Among 13 crystals that contain indium, one is sought whose effective electron mass is 0.634 mₑ within 0.020 mₑ. Calculations with PBEsol in SIESTA are run on one candidate after another.

From earlier calculations, we already know the band gap of every candidate. The table lists them.

| candidate | band gap (eV) |
|---|---|
| MgIn4CdO8 (F-43m) | 1.3 |
| AlInB2O6 (R-3) | 3.9 |
| YScIn2O6 (P-3m1) | 2.0 |
| ScGa2InO6 (P-3m1) | 2.1 |
| Ga4InP5 (R3m) | 1.2 |
| SrLaInO4 (I4mm) | 2.9 |
| ScGa2InB4N8 (C2) | 2.5 |
| Ga5InAs4P2 (R3) | 0.6 |
| AlIn2AsP2 (Cm) | 0.9 |
| YSc3InN5 (Cm) | 0.7 |
| Ga2In2SiO8 (C2/m) | 1.5 |
| Ga3InP4 (P-4m2) | 1.4 |
| ScAlIn2N4 (Pmmm) | 0.9 |

In earlier results for crystals that contain indium, the effective electron mass was mostly larger where the band gap was larger. This helps decide which candidate to try.

1. The first candidate is ScGa2InO6. Its effective electron mass comes out at 0.293 mₑ.
2. That is too low, so next is a crystal with a larger band gap. This is AlInB2O6, at 3.9 eV, and it gives 0.632 mₑ.

That matches 0.634 mₑ within the tolerance, so this is our crystal.